# Adjustment of biaxial strain in the (001) plane to reach a specified minimum direct gap for ZrHfO4 (Pc)

For ZrHfO4 (Pc), the biaxial strain in the (001) plane yielding a minimum direct gap of 4.710 eV to within 0.005 eV is sought. r2SCAN calculations with VASP are used for this purpose. The crystal structures had been relaxed beforehand with PBEsol. Only the settings -1, -0.5, 0, +0.5 and +1 % were accessible to the calculations.

The search is started at -1 %, where 4.758 eV is obtained.

The value from the first run at an extreme setting was found to be too high, which left settings on one side only. -0.5 % was taken next and gave 4.745 eV.

Linear estimation based on the last two runs gives a setting of about +0.85 %. The run at +1 %, the closest available, results in 4.667 eV.

From a straight line through the two most recent results, the target is expected at about +0.17 %. At 0 %, the nearest available setting, 4.727 eV is obtained.

The target is estimated at roughly +0.28 % by a straight line through the last two points. The calculation is performed at the nearest available setting, +0.5 %, giving 4.701 eV.

No setting meets the tolerance. The neighbouring settings 0 % and +0.5 % give results either side of the target of 4.710 eV, but neither lies close enough. The nearer is +0.5 %, with 4.701 eV, and a straight line between the two results reaches 4.710 eV at about +0.33 %.

The following table gives all runs described above, in the sequence in which they were carried out.

| strain (%) | minimum direct gap (eV) |
|---|---|
| -1 | 4.758 |
| -0.5 | 4.745 |
| 1 | 4.667 |
| 0 | 4.727 |
| 0.5 | 4.701 |